Which of 12 crystals that contain boron had a density of 11.19 g/cm³, within 0.20 g/cm³? To find out, we calculated the density of one candidate at a time, using r2SCAN in the unnamed plane-wave code.

The table below lists the mean atomic mass of each candidate, which was already known before the search.

```
candidate    structure  mean atomic mass (u)
AlB3Sb4          I-42m                    68
BP         zinc blende                    21
HfB          rock salt                    95
BAs          rock salt                    43
Fe2B            I4/mcm                    41
Zr2B3            P-3m1                    43
AlB3P4              Cm                    23
ScB        zinc blende                    28
In3BAs4             Cm                    82
TiB        zinc blende                    29
Ga2BAs3           P3m1                    63
B3AsN2            Imm2                    23
```

From earlier results we knew that, for crystals that contain boron, the density mostly rose with the mean atomic mass. So when we needed a higher density, we looked at candidates with a higher mean atomic mass.

We began with B3AsN2 and obtained a density of 4.56 g/cm³.

The last value was too low, so we looked for a higher mean atomic mass. With 95 u, HfB fit, and it gave 11.19 g/cm³.

This was the crystal we had been looking for, so the search stopped here.